For NbAl10W (P312), the question was at which biaxial strain in the (0001) plane its density would equal 4.70 g/cm³, to within 0.01 g/cm³. Runs with PBE in GPAW were made to answer it. The calculations were restricted to the settings -1.5, -0.75, 0, +0.75 and +1.5 %, and no other values were accessible.

The first value obtained, at −1.5 %, was 4.86 g/cm³. The result up to this point had been too high. As stretching a crystal usually lowers its density, −0.75 % lay on the side that should correct this, and it gave 4.81 g/cm³. A straight line through the last two runs reached the target at about +0.90 %. The nearest available setting was +0.75 %, which gave 4.70 g/cm³. Since this fell within the tolerance, the search stopped after three runs.